## Share of Co replaced by Rh as a control on the lattice parameter c of Co2Ru (CdI2 type)

To determine the share of Co replaced by Rh that gives Co2Ru (CdI2 type) a lattice parameter c of 6.2801 Å (within 0.0200 Å), I performed calculations with PET-OMat-S in UPET 0.3.1. Calculations are available only at the following settings: 0, 25, 50, 75 and 100 %.

A first calculation at 50 % yields 6.3678 Å.

This is too high. Since one run does not tell me in which direction to move, I made a second run at 100 %, which gives 6.6135 Å.

A straight line through the last two runs reaches the target at about 32 %. The nearest available setting is 25 %, and there I obtain 6.2898 Å.

With this result inside the tolerance, no further runs are needed. The search took three runs.